The task is to find, among 12 crystals of four elements, one with a formation energy of -0.890 eV/atom ± 0.100 eV/atom. Candidates are calculated one after another with PBE in Quantum ESPRESSO.

The following values of mean nearest-neighbour distance come from earlier calculations on the candidates.

```
candidate   structure  mean nearest-neighbour distance (Å)
LuYAl2O6        I-42m                               1.9635
Cd2BiAsTe6       P31m                               2.8889
La2YScO6         P3m1                               2.2902
Sr2ZrSnO6       Fm-3m                               2.2355
K4IrRuO6           C2                               2.2197
Ga5Sb2As2P        R3m                               2.4962
YSc2In2N5        Immm                               2.2920
Cs2Mg3SeN2     P6/mmm                               2.5528
Rb2LiOs2O6        R-3                               2.1808
Sc2AlInN4        P3m1                               2.0368
Sr2SnPbO6       Fm-3m                               2.2413
MgCd2Te2S        Imm2                               2.6942
```

A guide for the search comes from earlier results for crystals of four elements. Within this group, a larger mean nearest-neighbour distance mostly goes with a higher formation energy.

Candidate 1 is Cd2BiAsTe6, giving -0.064 eV/atom.

The value is too high. We move to a smaller mean nearest-neighbour distance and take MgCd2Te2S (2.6942 Å), which gives -0.680 eV/atom.

Joining the last two results by a straight line gives a mean nearest-neighbour distance of roughly 2.6278 Å for the target. The nearest candidate left is Cs2Mg3SeN2 (2.5528 Å), and it gives -0.314 eV/atom.

With Cs2Mg3SeN2 the value moved away from the target, contrary to the rule of thumb. The mean nearest-neighbour distance evidently does not decide everything, and the search goes on. Because the last result exceeds the target, YSc2In2N5 is taken next for its smaller mean nearest-neighbour distance of 2.2920 Å. Its result is -0.946 eV/atom.

This crystal is the one that was looked for, so the search ends here.